The mean nearest-neighbour distance of AlCuAg (P3m1) as a function of pressure

Using the unnamed code with PBEsol, we search for the pressure giving AlCuAg (P3m1) a mean nearest-neighbour distance of 2.58 Å, within 0.01 Å. We can run at 0, 3, 6 and 9 GPa only.

Starting at 0 GPa, the calculation yields 2.60 Å. The value so far is too high. Since pressure usually brings the atoms closer together, the next run uses 6 GPa, which gives 2.56 Å.

From a straight line through the two latest results, the target should lie near 3.0 GPa. The closest setting, 3 GPa, gives 2.58 Å. This lies within the tolerance of the target, so the search ends after three runs.